Calculations with PBEsol in GPAW 26.7.0 were run on one candidate at a time to find which of 15 crystals of space group R3 had a band gap of 1.18 eV, within 0.10 eV. Values of volume per atom for each candidate, taken from earlier calculations, were as follows.

| candidate | volume per atom (Å³) |
|---|---|
| CaZn5O6 | 12.5 |
| Fe2BiAsO6 | 11.8 |
| Hf3Si3N8 | 11.6 |
| Ti2ZnCdO6 | 10.9 |
| Zn6TeSeS4 | 21.0 |
| NaLiTa2O6 | 11.4 |
| MnRu3Ge4 | 13.8 |
| Na2TiMoO6 | 11.3 |
| Li2WSnTe6 | 28.9 |
| Al2SnPbO6 | 10.9 |
| MgTiSb2S6 | 21.5 |
| LiCuBi2S6 | 21.1 |
| ZrSi5Ge2C4 | 14.0 |
| Pt4Pb7Sb | 24.9 |
| MgTiAs2S6 | 20.4 |

Candidates were picked using a trend seen in earlier results for crystals of space group R3, where those with a larger volume per atom mostly showed a smaller band gap. The search began with MnRu3Ge4, whose band gap came out as 0.00 eV. The result was below the target, so the next candidate had a smaller volume per atom. This was Al2SnPbO6 (10.9 Å³), which gave 1.22 eV. Its result lay close enough to the target of 1.18 eV, so this was the crystal that was looked for.